## Looking among crystals of four elements for a set formation energy

A formation energy of -1.8037 eV/atom, to within 0.1000 eV/atom, is wanted from among 10 crystals of four elements. The formation energy is worked out in SIESTA with PBE, one crystal at a time. From earlier calculations, the candidates have the following values of volume per atom.

\begin{tabular}{lr}
\hline
candidate & volume per atom (Å³) \\
\hline
HfTa3Al2C2 (P3m1) & 14.974 \\
La2YScO6 (Pm) & 16.834 \\
ZrNbCN (I4\_1md) & 11.857 \\
ZrHfRe2W2 (Imm2) & 18.072 \\
Al4SbAsP2 (Amm2) & 23.983 \\
ZrTi3Si2Ge2 (Pm) & 16.450 \\
Al2In3Sb2P3 (Cm) & 27.948 \\
MgCdHg2Te4 (Pm) & 36.286 \\
ZnCuW2O8 (P2) & 11.364 \\
TiNbV2O8 (Cmmm) & 10.747 \\
\hline
\end{tabular}

For crystals of four elements, earlier results link a larger volume per atom with a higher formation energy in most cases. That trend steers the choice of candidate.

1. The first candidate is Al4SbAsP2, with a formation energy of -0.4381 eV/atom.
2. Above the target, so the search moves to a smaller volume per atom. ZrNbCN, with 11.857 Å³, gives -1.2238 eV/atom.
3. That is too high, so next comes a crystal with a smaller volume per atom: TiNbV2O8, at 10.747 Å³. It gives -2.7385 eV/atom.
4. Too low. The next candidate should have a larger volume per atom, so ZnCuW2O8 (11.364 Å³) is tried. It gives -1.7732 eV/atom.

Having found the crystal that meets the target, the search stops after four runs.